# Matching a target band gap within crystals of space group Cm

We ask which of 11 crystals of space group Cm has a band gap of 1.71 eV, within 0.10 eV, and calculate the band gap one candidate at a time with LAK in VASP. Before these calculations, we relax the crystal structures with PBE.

The following table lists the mean atomic mass, known beforehand for every candidate.

<table>
<tr><th>candidate</th><th>mean atomic mass (u)</th></tr>
<tr><td>Al2CuAg</td><td>56.3</td></tr>
<tr><td>ZnCdSnPb2Se5</td><td>110.6</td></tr>
<tr><td>Mg3Zn2CdO6</td><td>34.3</td></tr>
<tr><td>LuIn3O6</td><td>61.5</td></tr>
<tr><td>YAl2Ga4InN8</td><td>40.5</td></tr>
<tr><td>CaMgC4</td><td>18.7</td></tr>
<tr><td>Zn3CdO4</td><td>46.6</td></tr>
<tr><td>Ge4Sn3C3</td><td>68.3</td></tr>
<tr><td>GaIn3O6</td><td>51.0</td></tr>
<tr><td>AlInP2</td><td>50.9</td></tr>
<tr><td>ZnCdSn2O6</td><td>51.1</td></tr>
</table>

Among crystals of space group Cm, a higher mean atomic mass mostly goes with a smaller band gap, according to earlier results. The search uses this to pick the next candidate.

1. Our first calculation, on AlInP2, returns 2.42 eV.
2. Too high. The next candidate, Ge4Sn3C3, has a higher mean atomic mass (68.3 u) and yields 0.00 eV.
3. A linear estimate from the last two results suggests a mean atomic mass of about 56.0 u. Among those left, Al2CuAg is nearest, at 56.3 u. Its result is 0.00 eV.
4. Too low. The next candidate, GaIn3O6, has a lower mean atomic mass (51.0 u) and yields 1.70 eV.

This crystal is the one the search looks for, so it ends here.